This search goes through 11 crystals that contain bismuth to find one with a shortest interatomic distance of 2.12 Å within 0.04 Å. Candidates are calculated one by one using PBEsol in the unnamed plane-wave code.

The following table gives the known mean atomic mass for each candidate.

\begin{tabular}{lr}
\hline
candidate & mean atomic mass (u) \\
\hline
Sr3BiN (Pm-3m) & 97.2 \\
ScBi (rock salt) & 127.0 \\
BiAu2 (cubic Laves) & 201.0 \\
Bi2Te3 (tetradymite) & 160.2 \\
Bi2SiO5 (Cmc2\_1) & 65.8 \\
NiBi (NiAs type) & 133.8 \\
BaBiO3 (C2/m) & 78.9 \\
BaBiO3 (cubic perovskite) & 78.9 \\
Bi2Se3 (tetradymite) & 131.0 \\
CsBi2 (cubic Laves) & 183.6 \\
BiFeO3 (R3m) & 62.6 \\
\hline
\end{tabular}

For crystals that contain bismuth, earlier results suggest that the mean atomic mass and the shortest interatomic distance rise together: a higher mean atomic mass mostly means a larger shortest interatomic distance. The choice of candidate follows this rule.

For Bi2SiO5, the first crystal we try, the result is 1.62 Å. The value is below the target, so we go to a higher mean atomic mass. Sr3BiN, with 97.2 u, gives 2.59 Å. That is too high, so we move to a crystal with a lower mean atomic mass: BaBiO3 (C2/m), at 78.9 u. It gives 2.13 Å. Its value is close enough to 2.12 Å, which makes it the crystal we wanted. The search took three runs.